The lattice parameter c of In4Se3S (R3m) depends on the pressure. We look for the pressure at which it equals 48.83 Å, within 0.10 Å. All runs use PBE+D3(BJ) in VASP 6.6.1. The allowed settings are 0, 1, 2 and 4 GPa, and no others.

We begin at 2 GPa. The result is 47.48 Å.

The value so far is too low. We know that pressure usually shortens the lattice parameters. This tells us which side to search. The next setting is 1 GPa, and it gives 48.04 Å.

The linear estimate is -0.4 GPa. Of the available settings, 0 GPa is nearest. It yields 48.86 Å.

That is close enough to 48.83 Å. No further run is needed.